### Tuning the band gap of ScGa2InO6 (R3) by biaxial strain in the (0001) plane

The band gap of ScGa2InO6 (R3) is to reach 3.011 eV, within 0.020 eV, by a suitable choice of biaxial strain in the (0001) plane. Calculations with PBE in VASP find it. Structures: relaxed with PBEsol before the calculations reported here. We may compute the crystal at -1.5, -0.75, 0, +0.75 and +1.5 % and at no other setting.

We begin at 0 % and obtain 2.932 eV. One run below the target fixes no direction, so a second is made at +0.75 %, giving 2.842 eV. A straight line through the last two runs reaches the target at about −0.66 %. The nearest available setting is −0.75 %, which gives 3.013 eV. This lies within the tolerance, so the search ends after three runs.